# Memo: pressure needed to reach a target lattice parameter b for PdPt5Ge3 (Amm2)

Target: a lattice parameter b of 11.347 Å for PdPt5Ge3 (Amm2), within 0.006 Å. The setting varied is pressure, and the lattice parameter b is calculated with PET-MAD-S 1.6 using UPET 0.3.1. Runs are available only at 0, 4, 8 and 12 GPa.

The first run, at 0 GPa, gives 11.503 Å. The value so far is too high. Since pressure usually shortens the lattice parameters, the next run moves to 8 GPa, which gives 11.361 Å. Since the last step moved toward the target without reaching it, the next run is at 12 GPa. Result: 11.331 Å. Since the results for 8 GPa and 12 GPa enclose the target of 11.347 Å and both lie outside the tolerance, no available setting works. Of the two, 8 GPa is closer, giving 11.361 Å. A straight line between them meets the target near 9.9 GPa.

All runs described above are listed below in the order they were made.

| pressure (GPa) | b (Å) |
|---|---|
| 0 | 11.503 |
| 8 | 11.361 |
| 12 | 11.331 |